Using PBEsol in Quantum ESPRESSO, we calculate the band gap of 10 films that contain gallium one by one until one comes within 0.1 eV of 1.8 eV. Here is the mean nearest-neighbour distance of each candidate, taken from earlier calculations.

| candidate | crystal structure | film | mean nearest-neighbour distance (Å) |
|---|---|---|---|
| Ga2O3(100) | C2/m | 17.9 Å | 1.869 |
| Hf2GaSi(100) | Pmn2_1 | 3.7 Å | 2.624 |
| GaInP2(11-20) | P3m1 | 8.0 Å | 2.377 |
| GaAu(100) | Pnma | 6.1 Å | 2.593 |
| AlGaPN(010) | Cm | 7.0 Å | 1.983 |
| AlGa2As2N(100) | Imm2 | 5.6 Å | 2.175 |
| GaP(110) | zinc blende | 7.7 Å | 2.331 |
| AlGa3As3P(11-20) | R3m | 9.9 Å | 2.401 |
| Ga5As3P2(100) | Imm2 | 3.9 Å | 2.332 |
| GaTlAsP(11-20) | P3m1 | 4.1 Å | 2.394 |

To choose among the candidates, we lean on earlier results for films that contain gallium. In those, a larger mean nearest-neighbour distance mostly came with a smaller band gap. First up is GaAu(100), with a band gap of 0.0 eV. Since that falls short, we go for a smaller mean nearest-neighbour distance. Ga2O3(100), with a mean nearest-neighbour distance of 1.869 Å, gives 2.2 eV. A straight line through the last two results puts the target at a mean nearest-neighbour distance of about 2.001 Å. Of the candidates left, AlGaPN(010) comes nearest (1.983 Å), and it gives 1.0 eV. The search ends here. From the numbers so far and the rule guiding the search, the crystal we want needs a mean nearest-neighbour distance somewhere between 1.869 Å and 1.983 Å. None of the candidates still untested falls in that range, so we are stopping. The best we saw was Ga2O3(100), with 2.2 eV.